Calculations with PBEsol, performed in VASP for one candidate at a time, are used to find which of 13 crystals of space group P-6m2 has a maximum zone-centre phonon frequency without LO shift of 693 cm⁻¹ to within 20 cm⁻¹.

Earlier calculations provide the bulk modulus for every candidate, as given in the following table.

| candidate | bulk modulus (GPa) |
|---|---|
| BaAlGe | 47.5 |
| AlGaIn2S6 | 82.8 |
| K2ZnCdP2 | 37.1 |
| Ti6ZnSn | 123.1 |
| CsZnP | 38.6 |
| NaSr2AsI2 | 25.1 |
| In2CuAg | 79.6 |
| NbVCN | 264.4 |
| NiRh3 | 274.4 |
| TaW2CN2 | 394.4 |
| RbSr2AsBr2 | 25.1 |
| LiScS2 | 64.4 |
| Nb2Mo3N5 | 360.7 |

The choice of candidates is guided by earlier results for crystals of space group P-6m2, in which a higher bulk modulus mostly accompanies a higher maximum zone-centre phonon frequency without LO shift.

NiRh3 is calculated first. Its maximum zone-centre phonon frequency without LO shift is 272 cm⁻¹. The value is below the target. A higher bulk modulus is therefore sought, and TaW2CN2 (394.4 GPa) is calculated next, giving 702 cm⁻¹. Accordingly, this is the crystal sought, and the search is concluded.